This entry searches 13 crystals that contain gallium for a volume per atom of 26.0 Å³. A deviation of 0.5 Å³ is accepted. Each candidate is calculated in turn with PBE+U in VASP.

The table gives the known mean atomic mass for every candidate.

| candidate | mean atomic mass (u) |
|---|---|
| Ga2FeP3O12 (C2) | 26.68 |
| Ga2Fe2Bi2O9 (Pbam) | 54.21 |
| Ga4Ni2O9 (Pbam) | 36.02 |
| EuGa3Ni2 (Cmcm) | 79.75 |
| GdGa9Fe2 (P6/mmm) | 74.70 |
| GdGaSn2 (I-42d) | 116.10 |
| GdGaSb2 (P6/mmm) | 117.62 |
| Li2MnGaF7 (Imma) | 24.68 |
| Gd4Ga12Ni (Im-3m) | 89.67 |
| GdGa2Pd3 (P6/mmm) | 102.66 |
| Mn2Ga4O9 (Pbam) | 35.52 |
| GdGa3B4O12 (R32) | 30.08 |
| Ga2Ni2Sb2O9 (Pbam) | 42.96 |

The choice of candidate follows a rule for crystals that contain gallium. In earlier results, a higher mean atomic mass mostly came with a larger volume per atom.

Candidate one is Mn2Ga4O9. The calculated value is 13.5 Å³.

This is below the target. The next candidate should have a higher mean atomic mass. The choice is GdGaSb2 (117.62 u), which gives 26.3 Å³.

With this result the search is complete after two runs. This crystal is the answer.